Finding the biaxial strain in the (001) plane at which SrTiO3 (I4/mcm) attains a chosen band gap

The aim here is to find at which biaxial strain in the (001) plane the band gap of SrTiO3 (I4/mcm) comes to 2.04 eV, within 0.01 eV. I answer this with PBEsol calculations in Quantum ESPRESSO 7.5. Calculations can be carried out only at the following settings: -3, -2, -1 and 0 %.

I started the search at 0 %, which gave 1.97 eV.

My first run, at an end of the range of settings, fell short of the target. With every remaining setting on one side of it, I continued with −1 % and obtained 2.05 eV. With this value inside the tolerance, I stopped the search after two runs in total.